Question: at what share of Si replaced by Mo is the mean nearest-neighbour distance of SiC (zinc blende) equal to 2.024 Å, within 0.007 Å? Method: PET-OMat-S calculations with UPET. Keep in mind that runs can be done at 0, 25, 50, 75 and 100 % and nowhere in between.

Start with 0 %: the result is 1.895 Å. The first result, taken at an end of the range, was too low. That leaves settings on one side only, so we go on with 25 %, which yields 1.929 Å. A linear estimate from the last two runs points to about 95 %, so we run at 100 %, the closest setting, and get 2.027 Å. The result is within the tolerance, so no more runs are needed. The search took three runs.